Our question is at what pressure the lattice parameter a of Cr (bcc) reaches 2.8012 Å, allowing a tolerance of 0.0010 Å. To answer it, we run calculations with PBEsol in Quantum ESPRESSO. Only 0, 2, 4, 6 and 8 GPa are available as settings for the runs, and any answer must be chosen from among them.

A first run at 0 GPa gives us 2.8143 Å. Because the current value is too high, we need to push it the other way. Here a basic physical fact helps: pressure usually shortens the lattice parameters. Following it, we choose 2 GPa and obtain 2.8079 Å. From a linear estimate based on the latest two runs, the target should be reached at about 4.1 GPa. We choose 4 GPa as the nearest setting and obtain 2.8019 Å. That result is close enough to the target, 2.8012 Å, and the search ends after three runs.